At which pressure does NiCu7Ag2Pt2 (Pmmm) reach a lattice parameter a of 3.596 Å, within 0.004 Å? Runs with EAM in LAMMPS answer this. The available settings are 0, 4, 8, 12 and 16 GPa, and no others can be run.

The first calculation, at 16 GPa, returns 3.542 Å. As pressure usually shortens the lattice parameters, a value that is too low calls for a step toward 8 GPa. That run gives 3.578 Å.

Straight-line estimate: 4.0 GPa. Next run at 4 GPa, the nearest available, returns 3.595 Å. Close enough to the target of 3.596 Å. Search finished.